For CaO (rock salt), the pressure is changed until the Poisson's ratio comes to 0.247, within 0.003. Method: PBEsol. Program: VASP 6.6.1. Runs are available only at 0, 4, 8, 12 and 16 GPa.

At 0 GPa, the first run gives 0.219. First run: extreme setting, value too low. Remaining settings lie on one side. Run at 8 GPa gives 0.247. This is within the tolerance. The search ends.